Screening shear moduli of crystals that contain carbon

This entry looks for a shear modulus of 120 GPa, to within 5 GPa, among 13 crystals that contain carbon, calculating one candidate at a time with PET-OMat-S in UPET 0.3.1.

From earlier runs, the volume per atom of each candidate is as follows.

| candidate | volume per atom (Å³) |
|---|---|
| Sc4C3 (R-3m) | 16.1 |
| Ta3W2C5 (R-3m) | 10.9 |
| Ge12SnC3 (Pm) | 19.6 |
| Ti2VC3 (Immm) | 9.8 |
| TaNbW2C4 (P2/m) | 10.9 |
| Cr4AlSnC2 (P-6m2) | 12.0 |
| NbV3W2C3 (R3) | 12.1 |
| Si4GeC5 (I-4) | 10.8 |
| ZrHf2BCN (Pc) | 12.9 |
| Li6CS (P-6m2) | 12.3 |
| Sc6AlGaC2 (P4/mmm) | 18.2 |
| NbAl3C4 (Cmmm) | 10.2 |
| Hf2Ti3CN4 (C2/m) | 10.7 |

Earlier results for crystals that contain carbon show that those with a larger volume per atom mostly have a lower shear modulus. This guides the choice among the candidates. For Hf2Ti3CN4, the first candidate, the calculated shear modulus is 150 GPa. Above target, so the next pick is Li6CS, whose volume per atom, 12.3 Å³, is larger. Result: 14 GPa. Below target, so the next pick is Ta3W2C5, whose volume per atom, 10.9 Å³, is smaller. Result: 165 GPa. With the value too high, NbV3W2C3 comes next for its larger volume per atom of 12.1 Å³, and it gives 118 GPa. Close enough to 120 GPa. This crystal is the one, found after four runs.